Crystals of space group R-3 screened by band gap

Which of 9 crystals of space group R-3 has a band gap of 1.99 eV, within 0.10 eV? We calculate the band gap with PBE in Quantum ESPRESSO 7.5, one candidate at a time. We did not relax the structures with the same method. That step was done with PBEsol. For each candidate we already know the mean atomic mass. The table lists it.

| candidate | mean atomic mass (u) |
|---|---|
| SeICl | 80.44 |
| Li2NbBiS6 | 50.81 |
| AlFeBi2O6 | 59.68 |
| MgMnO3 | 25.45 |
| Li2NbBiO6 | 41.18 |
| PdPt3Se8 | 110.29 |
| Li2NbBiSe6 | 78.96 |
| MgTiO3 | 24.03 |
| Sc3BiO6 | 43.98 |

Earlier results give us a rule of thumb for crystals of space group R-3. When the mean atomic mass is higher, the band gap is mostly smaller. This guides which candidate we try.

The first candidate is AlFeBi2O6. Its band gap comes out as 0.81 eV. The result is too low. We move to a lower mean atomic mass and take Li2NbBiO6 (41.18 u). It gives 1.48 eV. A straight line through the last two results puts the target at a mean atomic mass of about 27.10 u. Of the crystals left, MgMnO3 comes nearest, at 25.45 u. It gives 1.95 eV. It meets the target within the tolerance. We have found our crystal.